Which of the crystals of three elements has the wanted mean nearest-neighbour distance

To find a crystal with a mean nearest-neighbour distance of 2.62 Å, within 0.05 Å, among 14 crystals of three elements, we calculate the mean nearest-neighbour distance of the candidates one by one, with PBE+D3(BJ) in VASP 6.6.1. We already know the mean atomic mass of all candidates, as follows.

<table>
<tr><th>candidate</th><th>structure</th><th>mean atomic mass (u)</th></tr>
<tr><td>GaSbBr</td><td>P-3m1</td><td>90.46</td></tr>
<tr><td>Fe3Se2S</td><td>P3m1</td><td>59.59</td></tr>
<tr><td>Cd3Pb5O8</td><td>Imm2</td><td>93.83</td></tr>
<tr><td>WSeS</td><td>P3m1</td><td>98.29</td></tr>
<tr><td>HgPbTe2</td><td>R3m</td><td>165.75</td></tr>
<tr><td>BiSbSe4</td><td>P-6m2</td><td>107.77</td></tr>
<tr><td>CuHgS2</td><td>P-6m2</td><td>82.06</td></tr>
<tr><td>NbTeSe</td><td>R3m</td><td>99.83</td></tr>
<tr><td>V3Se2S4</td><td>P-3m1</td><td>48.78</td></tr>
<tr><td>SnPN3</td><td>Amm2</td><td>38.34</td></tr>
<tr><td>Al2TeSe2</td><td>R-3m</td><td>67.90</td></tr>
<tr><td>MoTeSe</td><td>P-3m1</td><td>100.84</td></tr>
<tr><td>Ag2SO4</td><td>Fddd</td><td>44.54</td></tr>
<tr><td>Nb2Te3Se</td><td>P3m1</td><td>107.93</td></tr>
</table>

Earlier results for crystals of three elements show that those with a higher mean atomic mass mostly have a larger mean nearest-neighbour distance, and this guides the choice.

First we calculate HgPbTe2 and obtain 2.90 Å.

We are above the target, so we move to a lower mean atomic mass and take Nb2Te3Se (107.93 u). The result is 2.72 Å.

If we draw a straight line through the last two results, the target falls at a mean atomic mass of roughly 75.81 u. The closest candidate left is CuHgS2, at 82.06 u, which yields 2.33 Å.

From a linear estimate based on the last two results, the target lies at a mean atomic mass of about 101.30 u. The nearest remaining candidate, MoTeSe with 100.84 u, gives 2.60 Å.

The search is complete after four runs, since this crystal meets the requirement.